Which of 15 crystals of space group R32 has a longitudinal speed of sound of 6.021 km/s, within 0.100 km/s? The longitudinal speed of sound is calculated with SevenNet-l3i5 in SevenNet, one candidate at a time. Earlier calculations give the mean nearest-neighbour distance for every candidate. The values are as follows.

```
candidate  mean nearest-neighbour distance (Å)
ScInO3                                   2.119
Mo3AsP2                                  2.478
NaLiTa2O6                                2.041
ScAlO3                                   1.972
VMo2N3                                   2.142
IrRu5                                    2.672
AlInSe3                                  2.620
LiTa2AgO6                                2.051
Nb3Ga2W3                                 2.616
Ta2WN3                                   2.205
ScGaO3                                   2.014
Hf3Mo3Sn2                                2.737
YAlO3                                    2.026
Al2PbB2O7                                1.562
La3AlO6                                  2.148
```

Earlier results for crystals of space group R32 show that those with a larger mean nearest-neighbour distance mostly have a lower longitudinal speed of sound. This guides the choice.

The search starts with ScAlO3, which gives 9.167 km/s.

The result exceeds the target. The next candidate should have a larger mean nearest-neighbour distance, and Hf3Mo3Sn2, at 2.737 Å, is chosen. It yields 4.217 km/s.

Joining the last two results by a straight line gives a mean nearest-neighbour distance of about 2.458 Å for the target. Mo3AsP2, whose mean nearest-neighbour distance is 2.478 Å, is the nearest remaining choice and gives 6.021 km/s.

The result matches the target of 6.021 km/s within the tolerance. This crystal is the one looked for.